At which biaxial strain in the (100) plane does the maximum zone-centre phonon frequency without LO shift of AlGa2As2P (I-4m2) reach 389.51 cm⁻¹, within 1.00 cm⁻¹? Calculations with PBEsol in VASP answer this. Only the settings -3.6, -2.4, -1.2 and 0 % are available for calculation.

We start at 0 % and obtain 386.97 cm⁻¹.

The search starts at an extreme setting, and the value there is too low. That leaves only one direction to go. Setting -2.4 % comes next and yields 397.78 cm⁻¹.

With -2.4 % and 0 % on either side of the target, we choose -1.2 % between them and obtain 392.58 cm⁻¹.

No setting meets the target. The neighbours -1.2 % and 0 % bracket 389.51 cm⁻¹, but both miss it by more than the tolerance allows. Of the two, 0 % comes closest with 386.97 cm⁻¹, and a straight line between them crosses the target near -0.5 %.